**Which of the point defects in crystals that contain nitrogen has the wanted substitution energy**

This entry searches 9 point defects in crystals that contain nitrogen for one with a substitution energy of 0.41 eV, within 0.10 eV. Each candidate is calculated in turn with PBEsol in the unnamed plane-wave code. Here are the candidates together with their change in volume per atom, as found in earlier calculations.

| candidate | crystal structure | defect | change in volume (%) |
|---|---|---|---|
| Ti6CN5 | C2/m | B-doped, cell of 24 atoms | 1.41 |
| ScN | rock salt | Y-doped, cell of 54 atoms | 1.11 |
| AgBC4N4 | P-43m | Zn-doped, cell of 40 atoms | 5.02 |
| Mg2InPN4 | Pmn2_1 | Ge-doped, cell of 64 atoms | -0.55 |
| ScInN2 | Cm | O-doped, cell of 36 atoms | 0.68 |
| Sc3Ga2InN6 | Cm | Zn-doped, cell of 24 atoms | 0.49 |
| Ta2NbN3 | P3 | Pb-doped, cell of 36 atoms | 1.71 |
| AgCSN | C2/c | B-doped, cell of 32 atoms | -1.61 |
| Li5NCl2 | R-3m | Si-doped, cell of 32 atoms | 9.54 |

For point defects in crystals that contain nitrogen, earlier results point to a simple pattern: the change in volume per atom and the substitution energy tend to rise together. A larger change in volume per atom mostly means a higher substitution energy, and the choice follows from that. The first crystal calculated is Zn-doped AgBC4N4. Its substitution energy is 3.33 eV. To bring the value down, a crystal with a smaller change in volume per atom is needed. Zn-doped Sc3Ga2InN6, with a change in volume per atom of 0.49 %, gives 1.74 eV. Too high. Moving to a smaller change in volume per atom, the next choice is B-doped AgCSN (-1.61 %), which yields 0.44 eV. That matches 0.41 eV within the tolerance, so this crystal is the one sought, found after three runs.